This section describes a search among 16 crystals that contain germanium for a mean nearest-neighbour distance of 2.8867 Å, within a tolerance of 0.0400 Å. Each candidate was calculated in turn with vdW-DF-cx as implemented in SIESTA 5.4.2.

We list below the mean atomic mass of all candidates, which is known beforehand.

| candidate | structure | mean atomic mass (u) |
|---|---|---|
| GeO2 | P6_222 | 34.9 |
| Ge2PbTe3 | Immm | 122.5 |
| SiGe5 | I-4m2 | 65.2 |
| LiAlGe | half-Heusler | 35.5 |
| MgGeP2 | I-42d | 39.7 |
| GeSnTe2 | Cm | 111.6 |
| MoGe | P2_13 | 84.3 |
| Co4SiGe3 | R3 | 60.2 |
| GeSnSe2 | Cmc2_1 | 87.3 |
| Si6GeC | Cm | 31.6 |
| In2Ge | antifluorite | 100.8 |
| CdGeP2 | I-42d | 61.7 |
| SrMgGe | half-Heusler | 61.5 |
| ScGaGe2Te5 | P3m1 | 99.8 |
| GeSnO4 | Pmn2_1 | 42.6 |
| Mg2TiGeSe6 | R3 | 64.3 |

In earlier results for crystals that contain germanium, the mean atomic mass and the mean nearest-neighbour distance mostly rise together, so that a higher mean atomic mass goes with a larger mean nearest-neighbour distance. We use this to pick candidates.

The search begins with MoGe. Its mean nearest-neighbour distance is 2.5064 Å. The result falls short of the target, which points to a crystal with a higher mean atomic mass. For GeSnTe2, with 111.6 u, the value is 2.9477 Å. A linear estimate from the last two results places the target near a mean atomic mass of 107.8 u. The closest remaining candidate is In2Ge, at 100.8 u, which gives 2.9709 Å. Here the rule of thumb does not hold: In2Ge moves the result away from the target. Other factors besides the mean atomic mass evidently matter, and the search continues. Since the result is too high, we moved to a lower mean atomic mass and calculated ScGaGe2Te5 (99.8 u), obtaining 2.8623 Å. This crystal therefore meets the requirement, and no further candidates need to be calculated.